We searched for the pressure at which the density of MgCo4Ge (P-6m2) equals 7.726 g/cm³ to within 0.050 g/cm³. All runs used PBE as implemented in VASP 6.6.1. No setting other than 0, 5, 10 and 15 GPa is accessible to the calculations.

The first run, at 0 GPa, gave 7.583 g/cm³. So far the result is too low. It is known that pressure raises the density. The search therefore moves to 10 GPa. There the value is 8.058 g/cm³.

A linear estimate from the last two runs places the target near 3.0 GPa. We used the nearest available setting, 5 GPa, and obtained 7.840 g/cm³. The search ends without a suitable setting. The neighbouring settings 0 GPa and 5 GPa bracket the target of 7.726 g/cm³. Both results lie outside the tolerance. The nearer result is 7.840 g/cm³, obtained at 5 GPa. Linear interpolation places the target at about 2.8 GPa.